Which of 13 crystals of space group P4/mmm that contain nitrogen has a Young's modulus of 70.1 GPa, within 10.0 GPa? We calculate the Young's modulus for one candidate at a time, with PET-OMAD-S in UPET 0.3.1. The formation energy of every candidate is already known from earlier calculations. Here they are.

| candidate | formation energy (eV/atom) |
|---|---|
| LuInN2 | -0.710 |
| Ti4CN3 | -1.735 |
| Li2PbAsN | -0.055 |
| GaAlN2 | -0.760 |
| CaMg2AsN | -0.914 |
| TiMoN2 | -1.103 |
| ZrMoN2 | -1.104 |
| ZrSiN2 | -0.769 |
| Hf2CN | -1.551 |
| Al5GaN6 | -1.182 |
| Sc2AlBN4 | -0.834 |
| CaMg2BiN | -0.751 |
| HfMoN2 | -1.107 |

For crystals of space group P4/mmm that contain nitrogen, earlier results point one way. When the formation energy is higher, the Young's modulus is mostly lower. That helps decide which candidate to try.

First up is CaMg2BiN, with a Young's modulus of 129.6 GPa. To bring the value down, we need a higher formation energy. LuInN2 has -0.710 eV/atom and gives 276.6 GPa. LuInN2 breaks the rule of thumb. Its result is further from the target. Other things besides the formation energy matter. The search continues. To bring the value down, we need a higher formation energy. Li2PbAsN has -0.055 eV/atom and gives 70.7 GPa. This is the crystal the search was looking for.